At which pressure would the minimum direct gap of Y3CF5 (P-62m) come to 1.12 eV, within 0.01 eV? This was determined by PBEsol calculations in GPAW. The workflow allowed runs at 0, 2, 4 and 6 GPa and at no other settings.

The search began at 0 GPa, which gave 1.32 eV.

A value that was too high came from the first run, which had used the setting at the end of the range. The search therefore continued with 4 GPa on the only side left, and this run gave 1.12 eV. This met the tolerance, and no further runs were needed. In total, two runs were made.